Using MACE 0.3.16 with MACE-MPA-0, we calculate the volume per atom of 12 crystals with the rock-salt structure, one at a time, until one reaches 23.72 Å³ within 0.80 Å³. We list the known mean atomic mass for each candidate here.

```
candidate  mean atomic mass (u)
CsCl                      84.18
YN                        51.46
ScN                       29.48
HfN                       96.25
CuO                       39.77
AlAs                      50.95
InSb                     118.29
LaN                       76.46
SiC                       20.05
ZnTe                      96.49
RbF                       52.23
LiF                       12.97
```

Since earlier results for crystals with the rock-salt structure mostly pair a higher mean atomic mass with a larger volume per atom, we choose candidates accordingly. We start with LiF, which gives 8.62 Å³. The result is below the target. Next is RbF, with a higher mean atomic mass of 52.23 u, giving 23.39 Å³. This crystal is the one we were looking for, and the search ends here after two runs.